We look for a crystal with a formation energy of -0.8029 eV/atom, within 0.0400 eV/atom. There are 10 crystals of space group Cm that contain nitrogen to choose from. Each candidate is calculated on its own, with PBEsol in ABINIT 10.8.3.

The mean atomic mass of each candidate is already known. It is listed below.

```
candidate,mean atomic mass (u)
GaAlN2,31.2
Sc3AlGaInN6,35.9
AlGaB2N4,21.8
AlGa5N6,38.3
Ga6PN5,43.3
In6PN5,65.8
Al3GaIn2N6,38.7
Al6PN5,21.9
GaBAsN,42.4
ScAlInN3,38.1
```

We use a trend from earlier results. In crystals of space group Cm that contain nitrogen, a higher mean atomic mass usually comes with a higher formation energy.

1. First we calculate Sc3AlGaInN6. Its formation energy is -1.1978 eV/atom.
2. This is too low. So we pick a crystal with a higher mean atomic mass: Ga6PN5, with 43.3 u. It gives -0.4444 eV/atom.
3. A linear estimate from the last two results gives a mean atomic mass of about 39.8 u. Among the crystals left, Al3GaIn2N6 is nearest, at 38.7 u. It gives -0.8220 eV/atom.

The search ends here, after three runs. This is the crystal we looked for.